The question addressed is at which share of Nb replaced by V the formation energy of Nb4N5 (I4/m) reaches -1.174 eV/atom, within 0.007 eV/atom. This is answered by PBEsol calculations in VASP. Only the settings 0, 25, 50, 75 and 100 % are available for the runs.

A first run was made at 100 %, giving -1.143 eV/atom.
The first run was made at an end of the available range, and the value obtained was too high. Only settings on one side therefore remain, and 50 % is used next. A value of -1.175 eV/atom is obtained.
The result lies within the tolerance of the target, and no further runs are made. In total, two runs were required.
From interpolation between the runs, exactly -1.174 eV/atom is estimated to occur at about 51.6 %.